We search among 14 crystals that contain zinc for one with a volume per atom of 12.7 Å³ within 0.7 Å³, computing one candidate at a time with r2SCAN in VASP 6.6.1. The mean atomic mass is already known for every candidate. The table lists it:

```
candidate        structure  mean atomic mass (u)
KZn2           cubic Laves                    57
MgZnSn2As4           I-42m                    78
ZnCd3O4              Pm-3m                    58
Hf4ZnCdO10            Amm2                    66
ZrZnO3              I4/mcm                    41
Mg7ZnO8               P2/m                    23
Zn2Co3O8            P6_3mc                    34
ZnCu2GeSe4            Ama2                    73
MgZn3Si2Ge2N8           P1                    33
MgZnO2            I4_1/amd                    30
ZnCd3HgTe4Se          C222                   119
ZnCuS2               P-4m2                    48
Zn3As2            P4_2/nmc                    69
LaZnNi4              P-6m2                    73
```

The choice follows a trend seen in earlier results for crystals that contain zinc. Those with a higher mean atomic mass mostly also have a larger volume per atom. The first candidate is Zn3As2, and its volume per atom comes out as 20.3 Å³. This is too high, so we take a crystal with a lower mean atomic mass next: ZrZnO3, whose mean atomic mass is 41 u. It gives 12.4 Å³. This crystal matches the target of 12.7 Å³, and the search stops after two runs.